## The formation energy of crystals of two elements: a search for a given value

Which of 14 crystals of two elements has a formation energy of 0.46 eV/atom, within 0.04 eV/atom, is examined here with RPBE+D3 in GPAW, the formation energy being calculated for one candidate at a time. For each candidate, the volume per atom obtained in earlier calculations is given in the table below.

| candidate | structure | volume per atom (Å³) |
|---|---|---|
| GaSe | zinc blende | 29.3 |
| B6P | R-3m | 8.8 |
| GaSe | P6_3/mmc | 25.5 |
| InSe | R3m | 30.2 |
| GaSe | rock salt | 21.0 |
| AlP | zinc blende | 20.7 |
| SiC | NiAs type | 8.5 |
| GaSe | R3m | 25.4 |
| SiC | zinc blende | 10.5 |
| AlP | R-3m | 21.2 |
| GaP | zinc blende | 21.1 |
| B6Sb | R-3m | 10.4 |
| SiC | Cm | 10.6 |
| GaP | R-3m | 21.1 |

For crystals of two elements, it is known from earlier results that the formation energy is mostly lower where the volume per atom is larger. This relation served as a guide in the search.

Calculation of B6Sb as the first candidate yields -0.01 eV/atom.

This result is too low, so a crystal with a smaller volume per atom is taken next: SiC (NiAs type), with a volume per atom of 8.5 Å³. It gives 0.49 eV/atom.

This crystal meets the target within the tolerance and is thus the one being looked for.